# Selecting, from crystals that contain bismuth, a crystal of given mean nearest-neighbour distance

The aim is to identify which of 9 crystals that contain bismuth has a mean nearest-neighbour distance of 2.009 Å, to within 0.040 Å. The mean nearest-neighbour distance is calculated with PBEsol in VASP, one candidate at a time.

For all candidates, the mean atomic mass is known in advance and is given below.

| candidate | structure | mean atomic mass (u) |
|---|---|---|
| TaBiSb2O10 | Amm2 | 56.67 |
| AlGa3Bi4 | P-43m | 134.01 |
| TiAlBi2O6 | Fm-3m | 58.88 |
| GaBiAsP | P3m1 | 96.15 |
| SrZrBi2 | R-3m | 149.20 |
| TlBi2 | P6/mmm | 207.45 |
| BiAsPI | P3m1 | 110.44 |
| NaBiTe2 | Fdd2 | 121.79 |
| MgAuBi | P4/nmm | 143.42 |

The choice of candidates draws on earlier results for crystals that contain bismuth, which indicate that a higher mean atomic mass mostly goes together with a larger mean nearest-neighbour distance. The first candidate is MgAuBi, with a mean nearest-neighbour distance of 2.850 Å. Since the result exceeds the target, the next candidate is chosen with a lower mean atomic mass. This is TiAlBi2O6 (Fm-3m), with a mean atomic mass of 58.88 u, and its calculation yields 2.062 Å. To lower the result, a candidate with a lower mean atomic mass is selected, namely TaBiSb2O10 (56.67 u). It yields 1.918 Å. The guiding rule, applied to the results gathered so far, confines the mean atomic mass of the wanted crystal to the range from 56.67 u to 58.88 u. No candidate that remains untried lies in that range, and the search accordingly concludes after three runs. Of the crystals examined, TiAlBi2O6 (Fm-3m) came closest, with 2.062 Å.